The goal is to find, among 8 calcium-doped crystals that contain oxygen, a crystal whose change in volume per atom is 0.934 % to within 0.100 %. The change in volume per atom was computed with PBEsol in VASP 6.6.1, candidate by candidate.

Earlier calculations give the following distance to the site's neighbours for the candidates:

```
candidate   crystal structure                      defect  mean distance to neighbours (Å)
YTaO4                    C2/c  Ca-doped, cell of 24 atoms                           2.4070
LiCoO2                   R-3m  Ca-doped, cell of 28 atoms                           2.2067
BaNaSrClO6              F-43m  Ca-doped, cell of 40 atoms                           2.2303
ZnO                  wurtzite  Ca-doped, cell of 36 atoms                           2.1879
Sr2ZrHfO6                I4/m  Ca-doped, cell of 30 atoms                           2.6688
YNbO4                    P2/c  Ca-doped, cell of 24 atoms                           2.4102
Na3CuO2                  Ibam  Ca-doped, cell of 24 atoms                           2.2927
MgO                 rock salt  Ca-doped, cell of 54 atoms                           2.2204
```

Looking at earlier results for calcium-doped crystals that contain oxygen, those with a larger distance to the site's neighbours tend to have a smaller change in volume per atom. I used that to pick candidates.

The first calculation is for Ca-doped BaNaSrClO6. It gives 1.757 %. Too high. Moving to a larger distance to the site's neighbours, the next candidate is Ca-doped Na3CuO2 (2.2927 Å), which gives 4.140 %. Ca-doped Na3CuO2 went in the opposite direction to what the distance to the site's neighbours suggested, so the distance to the site's neighbours is only a rough guide. Since the result is above the target, I picked a crystal with a larger distance to the site's neighbours, Ca-doped Sr2ZrHfO6 with 2.6688 Å, and got -0.909 %. The value falls short, so the search moves to a smaller distance to the site's neighbours. Ca-doped YNbO4, with 2.4102 Å, comes out at 0.904 %. This crystal fits 0.934 %, which means the search is over after four runs.